Among 12 films that contain titanium, we look for a density of states near the Fermi level of 1.17 states/eV per atom, within 0.03 states/eV per atom. One candidate at a time, PBEsol calculations in VASP give the density of states near the Fermi level.

Previous calculations supply the mean nearest-neighbour distance for all candidates. We list them here.

<table>
<tr><th>candidate</th><th>crystal structure</th><th>film</th><th>mean nearest-neighbour distance (Å)</th></tr>
<tr><td>TiNbO4(100)</td><td>Cmmm</td><td>9.9 Å</td><td>1.92</td></tr>
<tr><td>TiNi3(111)</td><td>Cu3Au type</td><td>4.1 Å</td><td>2.40</td></tr>
<tr><td>TiWO4(100)</td><td>Pmn2_1</td><td>4.3 Å</td><td>1.84</td></tr>
<tr><td>TiGaN2(001)</td><td>–</td><td>8 Å, Ti at the surface</td><td>2.10</td></tr>
<tr><td>Ti3Ag2Au4(001)</td><td>–</td><td>13 Å, Ag at the surface</td><td>2.79</td></tr>
<tr><td>Ti4CN(100)</td><td>I-4m2</td><td>8.3 Å</td><td>2.03</td></tr>
<tr><td>TiVCN(11-20)</td><td>R3m</td><td>8.8 Å</td><td>1.99</td></tr>
<tr><td>Ti3Ni2Si10(001)</td><td>–</td><td>11 Å, Ni at the surface</td><td>2.41</td></tr>
<tr><td>ZrTi(111)</td><td>–</td><td>10 Å, Ti at the surface</td><td>2.88</td></tr>
<tr><td>TiRuO4(010)</td><td>Cmmm</td><td>6.6 Å</td><td>1.87</td></tr>
<tr><td>Ti2AlC(11-20)</td><td>P6_3/mmc</td><td>4.6 Å</td><td>2.20</td></tr>
<tr><td>TiMoSi2(100)</td><td>Imm2</td><td>7.7 Å</td><td>2.51</td></tr>
</table>

Among films that contain titanium, a larger mean nearest-neighbour distance mostly goes with a higher density of states near the Fermi level, according to earlier results. This guides which candidate we try.

The first candidate is TiRuO4(010), and its density of states near the Fermi level comes out as 0.69 states/eV per atom.

The value falls short, and TiNi3(111) (mean nearest-neighbour distance 2.40 Å, which is larger) comes next, giving 1.19 states/eV per atom.

That makes this crystal the one we want, and we stop here.